Calculations with MACE 0.3.16 at the MACE-MPA-0 level were carried out candidate by candidate to find which of 11 crystals of four elements has a volume per atom of 13.0 Å³ within 0.2 Å³. For every candidate, the mean atomic mass was available beforehand and is given below.

| candidate | mean atomic mass (u) |
|---|---|
| Sr2ScBiO6 (P4/mmm) | 52.52 |
| KHf2SbO6 (I-42m) | 61.38 |
| ZrNb5CN5 (P4mm) | 53.15 |
| V2MnCoAs2 (R3m) | 60.93 |
| Cu2Au4Pd3Sn3 (P3m1) | 132.53 |
| TiNbCN (I-4m2) | 41.70 |
| La5Y3H8O8 (P-4m2) | 45.72 |
| RbHf2GaO6 (P4/mmm) | 60.82 |
| La2ZnMoO6 (R-3) | 53.51 |
| PdIrSiGe (Pm) | 99.84 |
| Hf2VWO8 (C2/m) | 59.98 |

For crystals of four elements, earlier results indicate that the volume per atom is mostly larger where the mean atomic mass is higher. We use this to guide the choice.

1. For the first candidate, Cu2Au4Pd3Sn3, the calculation gives 20.4 Å³.
2. As the result is too high, La2ZnMoO6 was taken next because of its lower mean atomic mass, 53.51 u, and it gives 13.1 Å³.

Since this lies within the tolerance, this crystal is the one that was looked for, and two runs were needed in all.